## Finding the pressure that gives GeSn4Te3S2 (I4mm) the wanted volume per atom

The question is at which pressure the volume per atom of GeSn4Te3S2 (I4mm) reaches 26.9 Å³, within 0.1 Å³. I answer it with PBEsol calculations in VASP. For this check, calculations are possible at 0, 0.5, 1 and 1.5 GPa only, and I cannot add intermediate settings.

My first setting was 0.5 GPa, which gives 27.2 Å³. The value so far is too high. Since pressure lowers the volume per atom, I moved to 1.5 GPa, which gave 26.6 Å³. From the last two runs, a linear estimate points to about 1.00 GPa, so I chose 1 GPa as the nearest available setting. It gives 26.9 Å³. This value is acceptable, and I stopped the search.